**Search over thickness of a film with (11-20) faces for a given band gap of GaBN2 (P3m1)**

For GaBN2 (P3m1), we look for the thickness of a film with (11-20) faces at which the band gap equals 1.49 eV within a tolerance of 0.04 eV. The answer is found by running AM05 calculations in SIESTA at several settings. Structural relaxation was done in a separate, earlier step with HSE06, and the values here were computed on the resulting structures. The settings available for runs are 4.3, 5.7, 7.2 and 8.6 Å, and each run uses exactly one of them.

At 7.2 Å, the starting point, the calculation yields 2.14 eV.

The result is too high, but one run cannot show which way the setting should change, so the next calculation is done at 5.7 Å. It gives 2.10 eV.

The last step went in the right direction but not far enough, so the next run is made further on, at 4.3 Å, and gives 1.48 eV.

As this lies within the tolerance of the target, the search ended at this point.